Aim: find the biaxial strain in the (10-10) plane at which Ba4PdO6 (R-3c) has a volume per atom of 18.69 Å³, within 0.03 Å³. Calculations with MACE-MPA-0 in MACE 0.3.16. The calculations can be done at 0, +0.8, +1.6 and +2.4 % and at no other settings.

Initial setting 0 %. Result: 18.14 Å³. Value too low at this point. Because stretching a crystal usually gives it more volume, the correction points toward +1.6 %. Run at +1.6 %: 18.50 Å³. A straight line through the last two runs reaches the target at about +2.44 %. Nearest available setting +2.4 %: 18.70 Å³. That meets the target 18.69 Å³ within tolerance. Search stopped after three runs.